This section follows a search through 12 crystals of the WC type for a Young's modulus of 513.8 GPa, with a tolerance of 20.0 GPa, where each candidate was calculated in turn with PBE in VASP. Previous calculations supply the formation energy for all candidates, listed in the table that follows.

```
candidate,formation energy (eV/atom)
TaAl,-0.191
TaN,-1.151
NbN,-1.175
MgAl,0.040
MoC,-0.190
HfMn,0.244
MoSb,0.252
PdIr,0.174
MoN,-0.333
NiPd,0.091
TaP,-0.944
MgCd,-0.068
```

The choice of candidates was guided by a trend seen earlier for crystals of the WC type: where the formation energy is higher, the Young's modulus is mostly lower. Starting with PdIr, the calculation yields 208.0 GPa. Being too low, the result leads to MoN, a candidate with a lower formation energy of -0.333 eV/atom. Its calculation gives 439.1 GPa. To raise the value, the search moves to a lower formation energy and takes TaP (-0.944 eV/atom), which gives 311.1 GPa. With TaP, the value moves away from the target rather than toward it, so the formation energy cannot be the whole story. The search therefore continues. Being too low, the result leads to NbN, a candidate with a lower formation energy of -1.175 eV/atom. Its calculation gives 523.9 GPa. This is the crystal that was sought, and the search ends here.